The aim is a crystal among 11 sheets that contain boron whose ionisation energy is 6.14 eV, within 0.05 eV. The ionisation energy is obtained with HSE06 in VASP for one candidate after another. Structures used here come from an earlier relaxation with PBEsol. Below is the band gap of each candidate, taken from earlier calculations.

| candidate | band gap (eV) |
|---|---|
| AlBSb2 | 1.328 |
| BAs | 1.175 |
| AlBP2 | 2.349 |
| BN | 5.618 |
| BP | 1.348 |
| AlB3N4 | 5.101 |
| AlBAs2 | 2.205 |
| Al3BN4 | 4.089 |
| AlB2N3 | 4.836 |
| AlBN2 | 4.518 |
| BSb | 0.575 |

For sheets that contain boron, earlier results link the band gap to the ionisation energy: where the band gap is larger, the ionisation energy is mostly higher. The choice of candidates follows this.

First, AlB2N3 is calculated: 6.22 eV. This is too high, so a crystal with a smaller band gap is next: AlBN2, at 4.518 eV. It gives 6.19 eV. This crystal satisfies the target, and no further candidates are needed.